## Which of the crystals that contain zinc has the wanted formation energy

This entry searches 11 crystals that contain zinc for one with a formation energy of -0.27 eV/atom, within 0.06 eV/atom. Each candidate is calculated in turn with r2SCAN in VASP 6.6.1. The mean nearest-neighbour distance of each candidate comes from earlier calculations and is collected in the following table.

| candidate | structure | mean nearest-neighbour distance (Å) |
|---|---|---|
| Zn2PbN2 | P2/m | 2.10 |
| Na6ZnSn2 | C2/m | 2.96 |
| Zn3CdO4 | Pm | 1.99 |
| ZnHgS2 | R3m | 2.39 |
| ZnSnO3 | R32 | 2.03 |
| Zn2GePb2O8 | C2/m | 1.96 |
| Zn4TeSe2S | P1 | 2.42 |
| ZnIn2GeO6 | P-6m2 | 1.96 |
| Zn3HgSe4 | Cm | 2.48 |
| RbZn2BBr2O3 | R32 | 1.96 |
| Mg3Zn2Hg3S8 | C2/m | 2.40 |

Earlier results for crystals that contain zinc show that those with a larger mean nearest-neighbour distance mostly have a higher formation energy, which helps guide the choice.

The first crystal calculated is Mg3Zn2Hg3S8. Its formation energy is -0.83 eV/atom. Too low. Moving to a larger mean nearest-neighbour distance, the next choice is Zn3HgSe4 (2.48 Å), which yields -0.67 eV/atom. To bring the value up, a crystal with a larger mean nearest-neighbour distance is needed. Na6ZnSn2, with a mean nearest-neighbour distance of 2.96 Å, gives -0.23 eV/atom. The result falls within the tolerance, so this crystal is the answer and no more candidates need checking.